Here's the question. At what biaxial strain in the (0001) plane does the mean nearest-neighbour distance of Sb2Te2Se (R-3m) reach 2.992 Å, within 0.001 Å? We answer it with MACE-MPA-0+D3(BJ) calculations in MACE. Runs are possible at 0, +1, +2 and +3 %. That's the full list.

Let's begin at 0 %. We get 2.985 Å. So far the value is too low. We know that stretching a crystal usually moves its atoms apart. So the next setting is +2 %. It gives 3.000 Å.

A linear estimate from the last two runs says about +0.9 %. Closest available is +1 %. It gives 2.993 Å. Close enough to 2.992 Å. We can stop.

Let's put all the runs in one table, first to last.

```
strain (%)  mean nearest-neighbour distance (Å)
0                                         2.985
2                                         3.000
1                                         2.993
```